Finding the thickness of a film with (110) faces at which GaInTl2Se4 (P2/m) reaches a given ionisation energy

We seek the thickness of a film with (110) faces at which GaInTl2Se4 (P2/m) has an ionisation energy of 4.891 eV, to within 0.040 eV. The ionisation energy is calculated with PBEsol using GPAW 26.7.0. Consider only 6.8, 10.2, 13.6 and 17 Å, since runs at any other setting are not possible here.

We begin at 17 Å and obtain 4.671 eV. At the outermost setting the value is too low. The remaining candidates all lie on one side, and the next is 13.6 Å. This run gives 4.698 eV.

The value moved toward the target but did not reach it, so we continue to 6.8 Å. The result is 5.490 eV. Since the target falls between the values at 6.8 Å and 13.6 Å, we try 10.2 Å, which lies in between, and obtain 4.864 eV. Since this agrees with the target 4.891 eV within the tolerance, the search stops here.